Which biaxial strain in the (001) plane brings the maximum zone-centre phonon frequency without LO shift of WMo (CsCl type) to its target value

At what biaxial strain in the (001) plane does the maximum zone-centre phonon frequency without LO shift of WMo (CsCl type) come to 180 cm⁻¹, within 1 cm⁻¹? To answer this, we ran calculations with PBEsol in VASP at a sequence of settings. Only the settings -1, 0, +1 and +2 % were available for runs, and no values between them have been computed.

Our starting point was 0 %, where the calculation gave 189 cm⁻¹. The result lay too high. To learn which way to move, we ran a second calculation at +2 %, giving 180 cm⁻¹. Since this is within the tolerance, the search was complete.